For GaInSbAs (Pm), the aim is a density of 5.510 g/cm³ within 0.020 g/cm³, reached by varying the biaxial strain in the (010) plane. The runs use PET-MAD-S 1.6 in UPET. Runs can be carried out at -4.5, -3, -1.5 and 0 %, and at no other setting.

The opening run is made at −3 % and gives 5.750 g/cm³.

The value obtained so far is too high. Since stretching a crystal usually lowers its density, the next run uses −1.5 %, which gives 5.636 g/cm³.

A straight line through the last two runs reaches the target at about +0.2 %. The nearest available setting is 0 %, which gives 5.524 g/cm³.

The setting 0 % satisfies the target, giving 5.524 g/cm³. In total, three runs were made.